Films with (100) faces that contain molybdenum: search for a given density of states near the Fermi level

Goal: find among 8 films with (100) faces that contain molybdenum a crystal whose density of states near the Fermi level is 0.977 states/eV per atom, within 0.020 states/eV per atom. Each candidate was calculated separately with LDA in VASP 6.6.1. Values of mean nearest-neighbour distance for all candidates were available from earlier calculations:

| candidate | crystal structure | film | mean nearest-neighbour distance (Å) |
|---|---|---|---|
| WMoSi4(100) | C2/m | 7.8 Å | 2.52 |
| Ti3MoN2(100) | Imm2 | 8.2 Å | 2.00 |
| CaMoS2Cl(100) | I-4m2 | 3.8 Å | 2.32 |
| MoSnO4(100) | Cmmm | 9.9 Å | 1.98 |
| TaWMo(100) | Fmm2 | 6.3 Å | 2.57 |
| W3Mo2(100) | C2/m | 6.4 Å | 2.59 |
| Li3AlMo2O6(100) | C2/m | 4.5 Å | 1.88 |
| WMoN2(100) | Pnnm | 7.3 Å | 2.09 |

Earlier results had shown that, for films with (100) faces that contain molybdenum, the mean nearest-neighbour distance and density of states near the Fermi level mostly rise together, a larger mean nearest-neighbour distance going with a higher density of states near the Fermi level. This informed the choice.

The first candidate was MoSnO4(100), and its density of states near the Fermi level came out as 0.564 states/eV per atom. This was too low, so a crystal with a larger mean nearest-neighbour distance came next: CaMoS2Cl(100), whose mean nearest-neighbour distance is 2.32 Å. It gave 0.880 states/eV per atom. The value was below the target. We moved to a larger mean nearest-neighbour distance and took WMoSi4(100) (2.52 Å), which gave 0.508 states/eV per atom. WMoSi4(100) did not follow the rule of thumb: its result lay further from the target. The mean nearest-neighbour distance was not all that mattered, so we kept going. Since the result was too low, we chose W3Mo2(100), with a larger mean nearest-neighbour distance (2.59 Å). Its result was 0.986 states/eV per atom. It was within the tolerance, so this crystal was the one sought and the search stopped.